### Screening point defects in crystals that contain selenium by substitution energy

One at a time, candidates from 11 point defects in crystals that contain selenium are calculated with PBE+D3(BJ) in CP2K 2026.2 until one shows a substitution energy of 0.660 eV, within 0.070 eV.

From earlier calculations, the changes in volume per atom of the candidates are as follows.

| candidate | crystal structure | defect | change in volume (%) |
|---|---|---|---|
| Zn6SeS5 | P3m1 | Ga-doped, cell of 36 atoms | 1.23 |
| Cd4TeSe2S | P3m1 | In-doped, cell of 32 atoms | 1.16 |
| Zn2HgTe2Se | I-4m2 | Li-doped, cell of 30 atoms | −2.05 |
| Se | P3_121 | I-doped, cell of 27 atoms | 1.99 |
| Bi4SeS | P-3m1 | Te-doped, cell of 36 atoms | 1.58 |
| Sn3SeS5 | P3m1 | Te-doped, cell of 36 atoms | 2.10 |
| RbSr3AsSe2 | P4/mmm | Te-doped, cell of 28 atoms | 1.49 |
| Cd3Se2S | P-3m1 | Al-doped, cell of 24 atoms | −1.39 |
| MgHgSe2 | P-4m2 | S-doped, cell of 32 atoms | −0.89 |
| Sb4Te5Se | R-3m | Pb-doped, cell of 30 atoms | 0.31 |
| Cd2TeSe | P3m1 | Cl-doped, cell of 36 atoms | 1.31 |

Earlier results for point defects in crystals that contain selenium show that those with a larger change in volume per atom mostly have a higher substitution energy. This relation guides the choice among the candidates.

1. The first candidate is S-doped MgHgSe2, whose substitution energy comes out as −0.343 eV.
2. Too low a result calls for a larger change in volume per atom. The choice falls on Pb-doped Sb4Te5Se, whose change in volume per atom is 0.31 %, and it gives −0.201 eV.
3. The result is too low. The next candidate therefore has a larger change in volume per atom: Te-doped Bi4SeS, at 1.58 %, which gives 0.390 eV.
4. Since the value is too low, I-doped Se is chosen next for its larger change in volume per atom of 1.99 %. It yields 0.613 eV.

This crystal is therefore the one sought, and the search ends.